### Finding a crystal with a given minimum direct gap among crystals with the rock-salt structure

Calculations with revPBE in Quantum ESPRESSO 7.5 were used to find, among 9 crystals with the rock-salt structure, one whose minimum direct gap is 3.32 eV, within 0.06 eV. One candidate was calculated at a time. From earlier calculations, the following values of volume per atom are available for the candidates:

\begin{tabular}{lr}
\hline
candidate & volume per atom (Å³) \\
\hline
SrTe & 39.1 \\
CaO & 14.4 \\
SrS & 28.5 \\
AlN & 8.4 \\
CaS & 23.9 \\
CaTe & 33.7 \\
GaN & 9.9 \\
SrSe & 32.2 \\
CaSe & 27.2 \\
\hline
\end{tabular}

For crystals with the rock-salt structure, a larger volume per atom has been found in earlier results to go mostly with a smaller minimum direct gap. The choice was guided by this.

A value of 3.09 eV was obtained for CaSe, the first candidate. To bring the result up, CaS was taken next, as its volume per atom of 23.9 Å³ is smaller. It gave 3.31 eV. With this value the target of 3.32 eV is reached within the tolerance, and this crystal was taken as the answer after two runs.